My question here is simple: what biaxial strain in the (110) plane brings the volume per atom of GaN (zinc blende) to 11.047 Å³, give or take 0.020 Å³? To find out, I ran PBEsol calculations in VASP. I could only run the calculations at -3, -2, -1 and 0 %, so the answer has to come from those settings.

I began with 0 %, which gives 11.364 Å³.

So far the value was too high. It is well established that stretching a crystal usually gives it more volume, so the next setting to try was −2 %, and it gave 11.047 Å³. This is within the tolerance, so the search is over.